**Exercise: screening crystals that contain niobium by formation energy**

Among 12 crystals that contain niobium, one with a formation energy of -0.17 eV/atom, within 0.04 eV/atom, is to be found. Candidates are calculated one by one with PET-OMAD-S in UPET. From earlier calculations we already know the mean nearest-neighbour distance of every candidate. These values are collected in the following table.

| candidate | mean nearest-neighbour distance (Å) |
|---|---|
| HfNb2Si3 (Cmmm) | 2.599 |
| ZrNbW (Imma) | 2.854 |
| NbRhPb (half-Heusler) | 2.690 |
| Nb2Te3 (C2/m) | 2.778 |
| Nb3VCN3 (Pmm2) | 2.117 |
| Hf2TiNbN4 (Pmn2_1) | 2.172 |
| TaNbCN (R-3m) | 2.181 |
| Ta2Nb4N3 (C2/m) | 2.140 |
| HfNb3 (P-6m2) | 2.962 |
| NbVSiC (R3m) | 2.202 |
| TaNbMo2 (P2/m) | 2.746 |
| TiNbAl4CuRu (P-4m2) | 2.689 |

Earlier calculations on crystals that contain niobium show that the formation energy mostly increases with the mean nearest-neighbour distance. This rule, which we apply only to crystals that contain niobium, guides the choice.

Starting with NbVSiC, we find a formation energy of -0.51 eV/atom.

Since the value is too low, we look for a larger mean nearest-neighbour distance. HfNb2Si3, at 2.599 Å, gives -0.44 eV/atom.

The result is below the target. The next candidate should have a larger mean nearest-neighbour distance, so we take TaNbMo2 (2.746 Å) and obtain -0.08 eV/atom.

Drawing a straight line through the last two points, we expect the target near a mean nearest-neighbour distance of 2.709 Å. The closest remaining candidate is NbRhPb, at 2.690 Å, which yields -0.16 eV/atom.

That matches the target of -0.17 eV/atom, and the search is complete.